Tuning the density of Al2SiO5 (P-1) by adjusting the strain along [001] under uniaxial stress

Our target is a density of 3.66 g/cm³ for Al2SiO5 (P-1), within 0.01 g/cm³, and the setting to vary is the strain along [001] under uniaxial stress. Each run is a rigid-ion Morse calculation in LAMMPS 22 Jul 2025. The choice is limited, as the calculations can be carried out only at -3, -1.5, 0, +1.5 and +3 %.

Starting at 0 %, we obtain 3.70 g/cm³. So far the value is too high. Since stretching a crystal usually lowers its density, the next setting to try is +1.5 %, which gives 3.68 g/cm³. A straight line through the last two runs reaches the target at about +3.0 %. The nearest available setting is +3 %, which gives 3.66 g/cm³. This falls within the tolerance of the target, and the search ends after three runs.